The task is to find the biaxial strain in the (001) plane at which AlIn5As4P2 (Pm) has a density of 5.089 g/cm³, to within 0.009 g/cm³. The calculations use PET-MAD-S 1.6 in UPET. We can only run the calculation at the following settings: -2.4, -1.6, -0.8 and 0 %.

The starting run at 0 % comes out at 5.028 g/cm³. The current value is too low, and since stretching a crystal usually lowers its density, we choose -1.6 % for the next run. It yields 5.143 g/cm³. The linear estimate from the two latest results is about -0.85 %. The closest setting to that is -0.8 %, which gives 5.085 g/cm³. This matches the target of 5.089 g/cm³ within the tolerance, so the search stops after three runs.